The target is an effective electron mass of 0.10 mₑ ± 0.01 mₑ. Among 10 crystals of three elements, candidates are calculated one by one using r2SCAN (VASP). The minimum direct gap of the candidates, known from previous calculations, is listed below.

| candidate | minimum direct gap (eV) |
|---|---|
| Ga2TeSe2 (P1) | 1.6 |
| Mg3ZnO4 (P3m1) | 2.7 |
| ZnPbS2 (R3m) | 2.1 |
| Sc2Sn2O7 (C2/m) | 3.6 |
| BaSr2O3 (P-3m1) | 3.2 |
| RbZnF3 (cubic perovskite) | 6.2 |
| AlIn7P8 (P-42m) | 1.3 |
| AlInO3 (P6_3/mmc) | 3.3 |
| NaZnF3 (cubic perovskite) | 6.4 |
| Tl3BiCl6 (Fm-3m) | 2.2 |

Previous results for crystals of three elements establish a tendency for the effective electron mass to be larger where the minimum direct gap is larger. The search makes use of this.

The first calculation, for ZnPbS2, yields 0.33 mₑ. Since the result is too high, the next candidate has a smaller minimum direct gap. AlIn7P8, with 1.3 eV, gives 0.10 mₑ. The target of 0.10 mₑ is met by AlIn7P8, with 0.10 mₑ, after two runs in total.